Picking one of the crystals that contain boron by its minimum direct gap

Among 10 crystals that contain boron, we are looking for one whose minimum direct gap is 0.5 eV, to within 0.1 eV. Each candidate is calculated in turn with MS2 in VASP 6.6.1.

Earlier calculations provide the volume per atom of every candidate, as listed here.

| candidate | volume per atom (Å³) |
|---|---|
| AlBP2 (R3m) | 15.88 |
| K2GaBO4 (F-43m) | 13.40 |
| AlBAs2 (R3m) | 18.17 |
| InBP2 (P-4m2) | 17.68 |
| BP (zinc blende) | 11.55 |
| K2ScBO4 (F-43m) | 15.28 |
| Al2BSb2As (P3m1) | 23.40 |
| AlBP2 (P3m1) | 15.84 |
| AlB2N3 (I-4m2) | 7.24 |
| B6As (R-3m) | 9.16 |

We can use what earlier results tell us about crystals that contain boron. In these, the ones with a larger volume per atom mostly have a smaller minimum direct gap, and this steers the search.

The first candidate is K2ScBO4, and its minimum direct gap comes out at 3.3 eV. That is too high, so next we take a crystal with a larger volume per atom: Al2BSb2As, whose volume per atom is 23.40 Å³. It gives 0.4 eV. With that, this crystal meets the target of 0.5 eV, and no further candidates need checking.